Out of 10 films that contain lutetium, which one has a surface energy of 1.576 J/m² (within 0.030 J/m²)? To find out, we calculated the surface energy for the candidates one after the other, using LDA in VASP 6.6.1. We start from the mean nearest-neighbour distances of the candidates, which were calculated before:

```
candidate        crystal structure    film  mean nearest-neighbour distance (Å)
LuNi2B2C(100)               I4/mmm   6.8 Å                                 1.80
LaLuO3(100)                   Pnma   8.8 Å                                 2.16
LuCoTeSe(11-20)               P3m1   3.7 Å                                 2.45
LuMg3(111)              Cu3Au type   7.8 Å                                 3.16
LuPtBi(110)           half-Heusler  11.5 Å                                 2.77
LuYN2(110)                  P4/mmm   4.7 Å                                 2.21
LuScO3(11-20)                 P3m1   3.4 Å                                 1.98
LuIn3(111)              Cu3Au type  10.3 Å                                 3.10
LuScAlN3(010)                 Imm2   6.8 Å                                 2.13
LaLuN2(110)                 P4/mmm   5.0 Å                                 2.25
```

Earlier results for films that contain lutetium show that those with a larger mean nearest-neighbour distance mostly have a lower surface energy. We used this to guide which candidate to try. The first candidate is LuYN2(110), and its surface energy comes out as 1.277 J/m². The value is below the target, so we picked LuScO3(11-20), which has a smaller mean nearest-neighbour distance (1.98 Å). Its result is 1.563 J/m². That is close enough, so this is the one.